We want to find the pressure at which the volume per atom of ZrPbSeO2 (P4/mmm) reaches 19.3 Å³, within 0.1 Å³. To answer this, we run PBE calculations in VASP 6.6.1. Only the following settings can be computed: 0, 3, 6 and 12 GPa.

At 3 GPa, the first calculation yields 18.7 Å³. We know that pressure lowers the volume per atom. With the current value too low, this points to 0 GPa as the next setting, and the run there gives 19.3 Å³. Since this falls within the tolerance, the search ends after two runs.